## Screening crystals of space group P3m1 by elastic constant C11

We search 9 crystals of space group P3m1 for an elastic constant C11 of 112 GPa, with a tolerance of 6 GPa. Candidates are calculated one by one using PET-OMat-S in UPET 0.3.1.

Previous calculations provide the mean nearest-neighbour distance of each candidate. The table lists them.

| candidate | mean nearest-neighbour distance (Å) |
|---|---|
| FeCoPd | 2.522 |
| Si2Ge3C | 2.176 |
| Hf3NbFe8 | 2.563 |
| NiAuSnSb | 2.663 |
| Si2SnC3 | 1.927 |
| AlCu7Ag8 | 2.674 |
| InAgAu2Sn | 2.813 |
| MgHg5S6 | 2.564 |
| CuAuSnBi | 2.731 |

Earlier results for crystals of space group P3m1 suggest a rule. Those with a larger mean nearest-neighbour distance mostly show a lower elastic constant C11, and this steers the choice. The search begins with AlCu7Ag8, which gives 146 GPa. This is too high, so the next candidate has a larger mean nearest-neighbour distance: InAgAu2Sn, with 2.813 Å. It gives 68 GPa. Drawing a straight line through the last two results gives a mean nearest-neighbour distance of about 2.735 Å for the target. Next, then, is CuAuSnBi (2.731 Å), with 87 GPa. The search ends without a match. Based on the results so far and the search rule, the wanted crystal should have a mean nearest-neighbour distance between 2.674 Å and 2.731 Å, but none of the untried candidates falls in that range. The closest result came from CuAuSnBi, with 87 GPa.